Tuning the band gap of Mg5ZnO6 (P31m) through the biaxial strain in the (10-10) plane

To find the biaxial strain in the (10-10) plane for which the band gap of Mg5ZnO6 (P31m) equals 2.89 eV within 0.01 eV, we run a series of PBEsol calculations in VASP. We can run calculations at 0, +1, +2 and +3 %, and at no other settings.

The search begins at +3 %, with a result of 2.72 eV. With the first run already at an end of the range and its value too low, there was just one direction left to go. Moving that way to +2 % gave 2.83 eV. A straight line through the last two runs reaches the target at about +1.5 %. The nearest available setting is +1 %, which gives 2.89 eV. The result falls within the tolerance, which completes the search in three runs.